Dependence of the strain normal to the plane of MgZnSn2O6 (R3) on the biaxial strain in the (0001) plane and choice of a working point

We look for the biaxial strain in the (0001) plane that brings the strain normal to the plane of MgZnSn2O6 (R3) to 0.7 % within 0.2 %, calculating with PBE in VASP 6.6.1. We can perform runs at -2, -1, +1 and +2 %, but at no other settings.

We begin at +1 %, which yields -0.7 %. Because a crystal that is stretched in a plane usually gets thinner across it, a result that is too low tells us which side to search next. The protocol takes -1 % and obtains 0.8 %. With this the target of 0.7 % is met within the tolerance, and the search is complete. Between the runs, an interpolation places the exact value of 0.7 % near -0.87 %.